Screening films with (110) faces by electron affinity

Which of 11 films with (110) faces has an electron affinity of 3.84 eV, within 0.10 eV? Candidates are calculated one at a time with PBEsol using the unnamed plane-wave code.

Previously calculated values of the band gap are shown below. Each row is one candidate.

| candidate | crystal structure | film | band gap (eV) |
|---|---|---|---|
| Ca2Ge3O8(110) | C2/m | 15.4 Å | 3.0 |
| Li4HN(110) | I4_1/a | 8.5 Å | 1.9 |
| BaSrBiCl(110) | P4/mmm | 6.6 Å | 0.6 |
| SiGe(110) | zinc blende | 13.7 Å, H-capped | 0.8 |
| KNaSe(110) | half-Heusler | 7.7 Å | 1.8 |
| K2SiF6(110) | Fm-3m | 11.4 Å | 7.0 |
| ReMoTe2S2(110) | Imm2 | 10.1 Å | 0.1 |
| SnSeS(110) | Imma | 8.0 Å | 0.7 |
| ZnTe(110) | zinc blende | 19.3 Å | 1.5 |
| GeO2(110) | rutile | 12.5 Å | 1.5 |
| MgSiO3(110) | Cmcm | 5.2 Å | 3.6 |

Among films with (110) faces, a larger band gap usually goes with a smaller electron affinity. The search uses this to pick the next candidate.

1. First, SnSeS(110) is calculated. It gives 5.14 eV.
2. The value is too high. The next crystal, Li4HN(110), has a larger band gap of 1.9 eV. The result is 1.62 eV.
3. By a straight line through the last two results, the target lies near a band gap of 1.1 eV. The next candidate is SiGe(110), with 0.8 eV. It gives 3.59 eV.

The search stops with no crystal found. To fit, a crystal would need a band gap of at least 0.7 eV and at most 0.8 eV. This follows from the results of three runs and from the rule used to pick candidates. No remaining candidate has such a band gap. The nearest value came from SiGe(110), which has 3.59 eV.